Screening crystals of two elements by mean nearest-neighbour distance

This search goes through 14 crystals of two elements looking for a mean nearest-neighbour distance of 2.4880 Å (tolerance 0.0300 Å). Each candidate is calculated on its own, using TPSS in VASP. For guidance, the mean atomic mass of each candidate, already known:

```
candidate   structure  mean atomic mass (u)
YIr         CsCl type                140.56
IrPb           P6/mmm                199.71
ErP         rock salt                 99.12
AgAu2            Cmmm                167.27
NiSb         P6_3/mmc                 90.23
ZrO             P-62m                 53.61
BeO          wurtzite                 12.51
TlAs2          P6/mmm                118.07
Si5Sn            P3m1                 43.19
MgSe           P6_3mc                 51.64
Ag3Pb      Cu3Au type                132.70
SiSn            P-6m2                 73.40
FeS2             Pnnm                 39.99
Al2Ru          I4/mmm                 51.68
```

Earlier results for crystals of two elements show that those with a higher mean atomic mass mostly have a larger mean nearest-neighbour distance, which helps pick the next candidate.

1. The first run is IrPb, giving 2.8232 Å.
2. Too high, so we chose YIr, with a lower mean atomic mass of 140.56 u. It gives 2.9548 Å.
3. The result for YIr goes against the guide, so there is more at play than mean atomic mass. We keep going. Since the value exceeds the target, the next candidate is SiSn, whose mean atomic mass is lower at 73.40 u. Its result is 2.4965 Å.

That settles it: this is the crystal we were looking for.